We want the pressure at which Si5Ge (P2/m) has a lattice parameter c of 9.444 Å, to within 0.005 Å. To find it we run Tersoff in LAMMPS at several settings. The setup allows runs at 0, 1, 2 and 3 GPa and at nothing in between.

Starting point: 0 GPa, which gives 9.474 Å. The value so far is too high. Since pressure usually shortens the lattice parameters, the next setting to try is 2 GPa, which gives 9.410 Å. A straight line through the last two runs reaches the target at about 0.9 GPa. The nearest setting we can use is 1 GPa, and it gives 9.442 Å. That is within the tolerance, so the search ends here.